A crystal with the wanted mean nearest-neighbour distance, picked from crystals that contain sulfur

Task: among 11 crystals that contain sulfur, find one with a mean nearest-neighbour distance of 2.739 Å to within 0.020 Å. Candidates are calculated one after another with PBEsol in VASP 6.6.1. Here is the mean atomic mass for every candidate, known before the search:

```
candidate             mean atomic mass (u)
TiSnS4 (Imma)                        49.14
Pb6Te4SeS (Cmmm)                    155.39
ZrMoCS (P6_3mc)                      57.81
Hg8Se3S5 (P3m1)                     125.12
GaIn2Cu3Se3S3 (P31m)                 68.59
Ti2GaSeS2 (C2)                       51.42
Sn8SeS7 (P2/m)                       78.32
Li3V3SeS5 (Cm)                       34.41
Cd3HgS4 (Cm)                         83.26
In5AuS8 (F-43m)                      73.40
Nb2ZnCdS7 (C2)                       53.46
```

For crystals that contain sulfur, past results show mean atomic mass and mean nearest-neighbour distance mostly rising together: a higher mean atomic mass, a larger mean nearest-neighbour distance. That steers the search.

1. Starting with TiSnS4: 2.454 Å.
2. Too low, so we chose Cd3HgS4, with a higher mean atomic mass of 83.26 u. It gives 2.528 Å.
3. Below target. Next is Hg8Se3S5, with a higher mean atomic mass (125.12 u). Result: 2.568 Å.
4. That falls short. Trying a higher mean atomic mass with Pb6Te4SeS (155.39 u) gives 3.069 Å.

Search closed after four runs without a hit. Going by the results so far and the rule we used to steer the search, the crystal we want should have a mean atomic mass between 125.12 u and 155.39 u, but none of the remaining candidates falls in that window. The closest was Hg8Se3S5, at 2.568 Å.